Calculations at the PBEsol level in GPAW are used here to find at which shear strain between [110] and [001] the basal-plane lattice thermal conductivity at 300 K of B2SbP (P-4m2) equals 220.9 W/(m K), within 1.0 W/(m K). At present, the calculations can be carried out at 0, +1.12, +2.25 and +3.38 % only.

Starting at +2.25 %, the calculation gives 208.0 W/(m K).

That is too low, and one run does not show which way to go, so a second run follows at +1.12 %. It gives 213.0 W/(m K).

Next, 0 % is chosen as the setting nearest to -0.7 %, where a straight line through the last two runs meets the target. It gives 221.1 W/(m K).

With this result inside the tolerance, no further runs are needed.

Listed here, in the order they were made, are all the runs covered in this report.

```
strain (%)  basal-plane lattice thermal conductivity at 300 K (W/(m K))
2.25                                                              208.0
1.12                                                              213.0
0                                                                 221.1
```